Thickness of a film with (11-20) faces as a route to a target work function in Ge2PbC (P-6m2)

The thickness of a film with (11-20) faces is varied until the work function of Ge2PbC (P-6m2) comes to 3.976 eV, within 0.020 eV. The runs use PBE in the unnamed plane-wave code. The search is limited to the settings 3.9, 5.9, 7.9 and 9.8 Å, since runs are possible there and nowhere else.

At 9.8 Å, the first value is 3.937 eV. The first run used a setting at one end of the range, and its result was too low. Only settings on one side of it remain. The next run uses 5.9 Å and gives 4.050 eV. The target is enclosed by the runs at 5.9 Å and 9.8 Å. The next run, at 7.9 Å, lies between them and gives 3.979 eV. This is within the tolerance, and the search ends after three runs.